## The elastic constant C13 of crystals of space group I4/mmm that contain nickel: looking for a match

Among 8 crystals of space group I4/mmm that contain nickel, we are looking for one whose elastic constant C13 is 158.89 GPa, to within 6.00 GPa. Each candidate is calculated in turn with PBEsol in VASP 6.6.1.

From earlier calculations, we already know the formation energy of each candidate. The table below lists these values.

<table>
<tr><th>candidate</th><th>formation energy (eV/atom)</th></tr>
<tr><td>LuNi2Si2</td><td>-0.889</td></tr>
<tr><td>K2NiO2</td><td>-1.165</td></tr>
<tr><td>Cs2NiO2</td><td>-1.151</td></tr>
<tr><td>CaNi2Ge2</td><td>-0.589</td></tr>
<tr><td>NiCu2Ru</td><td>0.289</td></tr>
<tr><td>TaNi2</td><td>-0.346</td></tr>
<tr><td>CaNi2P2</td><td>-0.942</td></tr>
<tr><td>Rb2NiO2</td><td>-1.138</td></tr>
</table>

For crystals of space group I4/mmm that contain nickel, earlier results point to a simple trend: the formation energy and the elastic constant C13 tend to rise together, so a higher formation energy mostly means a higher elastic constant C13. That trend guides our choice.

First up is LuNi2Si2. Its elastic constant C13 is 122.19 GPa. That is too low, so next we take a crystal with a higher formation energy: TaNi2, whose formation energy is -0.346 eV/atom. It gives 157.71 GPa. So this crystal is the one we were searching for, and we can stop here.